The exercise asked at which biaxial strain in the (100) plane the volume per atom of CoCuAu2 (C2/m) reached 14.53 Å³, within 0.02 Å³. Calculations with EAM in LAMMPS were used to answer it. Only -1, 0, +1 and +2 % were open to calculation, so the answer had to be chosen from among these values.

Starting at 0 %, we found 14.38 Å³.

The result so far was too low. Since stretching a crystal usually gives it more volume, the next run used +1 %, which gave 14.52 Å³. This was within the tolerance of the target, and the search ended after two runs.